**Search over pressure for a specified longitudinal speed of sound of NiSi2 (fluorite)**

For NiSi2 (fluorite), the pressure is sought at which the longitudinal speed of sound equals 7.48 km/s to within 0.04 km/s. The longitudinal speed of sound is calculated with PET-OMAD-S using UPET. Calculations could be carried out only at the following settings: 0, 4, 8, 12 and 16 GPa.

Starting at 0 GPa, the calculation yielded 6.75 km/s.

Since the first run already sat at the end of the range and fell short of the target, the only settings left to test are on the opposite side. Setting 4 GPa was taken next and gave 7.03 km/s.

The last two results, joined by a straight line, indicate roughly 10.4 GPa. At 12 GPa, the closest setting, the result was 7.29 km/s.

A straight line through the last two runs reaches the target at about 17.8 GPa. The nearest available setting, 16 GPa, gave 7.49 km/s.

The result agrees with the target of 7.48 km/s within the tolerance, so no further runs are needed. The search took four runs.